Finding the pressure at which Cu3Au (Cu3Au type) reaches a target lattice parameter a

Which pressure gives Cu3Au (Cu3Au type) a lattice parameter a of 3.6778 Å? We accept results within 0.0040 Å. The calculations use LAMMPS 22 Jul 2025 with EAM. The choice is limited to 0, 5, 10, 15 and 20 GPa. A run at a setting in between is not possible.

Our first calculation is at 0 GPa. It yields 3.7351 Å. From physics we know that pressure usually shortens the lattice parameters. The current value is too high, so we move to 10 GPa. The result is 3.6849 Å. This is closer, but still short of the target. The next run is at 20 GPa, further on. The result is 3.6474 Å. The runs at 10 GPa and 20 GPa bracket the target. The next run is at 15 GPa, in between. The result is 3.6651 Å. The search ends without a match. The settings 10 GPa and 15 GPa are next to each other, and 3.6778 Å lies between their results. Both miss the tolerance. 10 GPa comes closest, at 3.6849 Å. Linear interpolation between the two gives about 11.8 GPa.

The table below lists all runs in the order they were made.

```
pressure (GPa),a (Å)
0,3.7351
10,3.6849
20,3.6474
15,3.6651
```